Biaxial strain in the (111) plane and the in-plane stress of MnCo2Si (Heusler)

Calculations with r2SCAN in the unnamed code show at which biaxial strain in the (111) plane the in-plane stress of MnCo2Si (Heusler) comes to -5.3 GPa, within 1.0 GPa. The available settings are -2, -1, +1 and +2 %. No others can be used.

The search begins at -2 %, with a result of -11.2 GPa. The value so far is too low. It is known that more stretching needs more tensile stress. The next run therefore used -1 % and gave -5.4 GPa. This is close enough to the target of -5.3 GPa. The search stops here.